We want to find the biaxial strain in the (100) plane at which Cd4TeSeS2 (Amm2) has an in-plane stress of 0.535 GPa, give or take 0.100 GPa. To get there we run PET-OMat-S+D3(BJ) calculations in UPET. The settings we can run are -1.6, -0.8, +0.8 and +1.6 %, and those are the only ones available to us.

A first run at -0.8 % gives -0.591 GPa.

Here the physics tells us where to go: more stretching needs more tensile stress. Our value is too low, so we step to +0.8 % and get 0.600 GPa.

That falls within the tolerance, so we are done.

Between the runs, we can interpolate: exactly 0.535 GPa would come at about +0.713 %.